Picking a crystal by defect formation energy from copper vacancies

I look among 11 copper vacancies for one with a defect formation energy of −1.05 eV, to within 0.08 eV. Each candidate is calculated in turn with PBEsol in Quantum ESPRESSO 7.5. From earlier calculations I already have the outward shift of the neighbours of each candidate:

| candidate | crystal structure | defect | mean outward shift of neighbours (Å) |
|---|---|---|---|
| CuAuO | Cmme | Cu vacancy, cell of 23 atoms | −0.19 |
| CuI | zinc blende | Cu vacancy, cell of 31 atoms | −0.07 |
| YAl8Cu4 | I4/mmm | Cu vacancy, cell of 25 atoms | −0.04 |
| Cu3Pt | Cu3Au type | Cu vacancy, cell of 31 atoms | −0.03 |
| NiCuPt | half-Heusler | Cu vacancy, cell of 23 atoms | −0.23 |
| ScIn2Cu3O6 | C2/m | Cu vacancy (site 1 of 2), cell of 35 atoms | 0.03 |
| KCuO | I4/mmm | Cu vacancy, cell of 35 atoms | 0.28 |
| Hf2Cu | I4/mmm | Cu vacancy, cell of 26 atoms | 0.01 |
| GaCuO2 | P6_3/mmc | Cu vacancy, cell of 31 atoms | 0.04 |
| Al3CoCu2 | P4/mmm | Cu vacancy, cell of 23 atoms | −0.04 |
| Ba2CuClO2 | R-3m | Cu vacancy, cell of 23 atoms | 0.30 |

For copper vacancies, earlier results suggest that the defect formation energy is mostly higher where the outward shift of the neighbours is larger. I pick candidates on that basis.

1. First candidate: the Cu vacancy in ScIn2Cu3O6. Its defect formation energy comes out as 1.14 eV.
2. The result is too high. Next is the Cu vacancy in NiCuPt, with an outward shift of the neighbours of −0.23 Å, which is smaller. It gives −1.07 eV.

This is the crystal sought. Search finished after two runs.